This section determines, by calculation with r2SCAN in the unnamed plane-wave code, the share of Sn replaced by Ga that gives SiSn (Cm) a lattice parameter c of 7.350 Å to within 0.007 Å. At settings other than 0, 6.25, 12.5 and 25 %, no runs could be done.

The search begins at 12.5 %, where the result is 7.287 Å. As the value is too low and its dependence on the setting is not yet known, a second calculation is performed at 6.25 %. It yields 7.325 Å. By a linear estimate based on the last two runs, the target lies at about 2.1 %. The next run is therefore at 0 %, with the result 7.351 Å. This result is close enough to the target of 7.350 Å, so the search stops here, after three runs in total.